**Minimum direct gap across crystals of space group C2/m: looking for a match to the target**

Among 13 crystals of space group C2/m, the task is to find one with a minimum direct gap of 2.13 eV, within 0.20 eV. Candidates were run with r2SCAN in GPAW, one by one. The table lists the formation energy of the candidates, as obtained in earlier calculations.

\begin{tabular}{lr}
\hline
candidate & formation energy (eV/atom) \\
\hline
CdCu2SnO4 & -1.17 \\
Hf2N2O & -2.40 \\
InCu7O4 & -0.46 \\
ZrTiS4 & -1.54 \\
Rb12IBr10Cl & -2.06 \\
RbAu3S2 & -0.38 \\
ZrHfO4 & -3.74 \\
Sc4AlInN6 & -1.60 \\
Si7Ge & 0.01 \\
Ge8Te3Se2S3 & -0.08 \\
RbSb2 & -0.42 \\
Pb4Te2SeS & -0.57 \\
Zr2SiGeO8 & -2.86 \\
\hline
\end{tabular}

Earlier results for crystals of space group C2/m show that those with a higher formation energy mostly have a smaller minimum direct gap. This guides the choice of the next candidate. The search begins with CdCu2SnO4, which gives 0.69 eV. The value falls short, which points to a crystal with a lower formation energy. Next is Hf2N2O (-2.40 eV/atom), giving 2.68 eV. The last two results, joined by a straight line, suggest a formation energy of about -2.06 eV/atom. The nearest candidate still available is Rb12IBr10Cl at -2.06 eV/atom. It gives 4.52 eV. The result for Rb12IBr10Cl moved away from the target, against the rule of thumb, so the formation energy is not all that matters. The search continues. Since the value is too high, the next candidate should have a higher formation energy. That is ZrTiS4, at -1.54 eV/atom, and it yields 1.13 eV. Drawing a straight line through the two most recent results gives a formation energy of roughly -1.69 eV/atom. Among those left, Sc4AlInN6 (-1.60 eV/atom) is nearest, and its result is 2.08 eV. The search is finished: this is the crystal that was sought, found after five runs.